This entry follows a search through 8 crystals of two elements for a minimum direct gap of 2.786 eV, within 0.070 eV. Each candidate is calculated in turn with HISS, using the unnamed code. All geometries were relaxed with rVV10 first, and the values here were calculated on those.

The candidates and their known values of mean atomic mass are listed below.

```
candidate	structure	mean atomic mass (u)
SiSe2	CdI2 type	62.0
C5F4	P2_1/c	15.1
ZrS2	R-3m	51.8
SiSe2	C222_1	62.0
SeC	P2_13	45.5
CO	P2_13	14.0
MoO3	Cmcm	36.0
SnS2	R-3m	60.9
```

The choice is guided by earlier results for crystals of two elements, where the minimum direct gap is mostly smaller when the mean atomic mass is higher. First up is CO. Its minimum direct gap comes out at 8.888 eV. Too high. We move to a higher mean atomic mass and try SiSe2 (CdI2 type) (62.0 u), which gives 1.995 eV. The last two results, joined by a straight line, point to a mean atomic mass near 56.5 u. Of the remaining crystals, SnS2 fits best (60.9 u). Its result is 2.549 eV. That is too low, so next comes a crystal with a lower mean atomic mass: ZrS2, at 51.8 u. It gives 2.753 eV. This is the crystal the search was after, found after four runs.